Locating a desired Young's modulus among crystals that contain germanium

Using SevenNet-0 in SevenNet, the Young's modulus was computed candidate by candidate to find, among 16 crystals that contain germanium, one at 263.8 GPa within 8.0 GPa.

Prior calculations supplied the volume per atom for the candidates, which is tabulated as follows.

| candidate | structure | volume per atom (Å³) |
|---|---|---|
| Ni3PtSiGe3 | Pm | 14.08 |
| MoSiGe | Cmcm | 14.57 |
| CoSiGe | P4/mmm | 13.90 |
| GePbB2O6 | R-3 | 11.42 |
| Si7Ge3 | Cm | 21.30 |
| Si5Ge6C | P3m1 | 20.31 |
| Hf2SiGeO8 | I-4m2 | 11.43 |
| Si2GeSn3Se12 | P1 | 30.08 |
| CoWGe | P-62m | 13.54 |
| Si7Ge4Sn | Cm | 22.56 |
| SiGeSn2O8 | Pm | 10.69 |
| Ge11Sn | P3m1 | 24.85 |
| SiGeSnC3 | Cm | 13.07 |
| Fe6Ge2B | P-62m | 11.17 |
| Si4Ge5Sn | Cm | 23.10 |
| Co2NiPdSi3Ge | Pm | 13.04 |

The selection relied on a trend observed earlier for crystals that contain germanium: where the volume per atom was larger, the Young's modulus was mostly lower.

First, 147.2 GPa was obtained for Fe6Ge2B.

As the result was too low, SiGeSn2O8 followed, with a smaller volume per atom of 10.69 Å³. It gave 265.1 GPa.

This value fell within the tolerance, so the crystal was accepted and the search was concluded.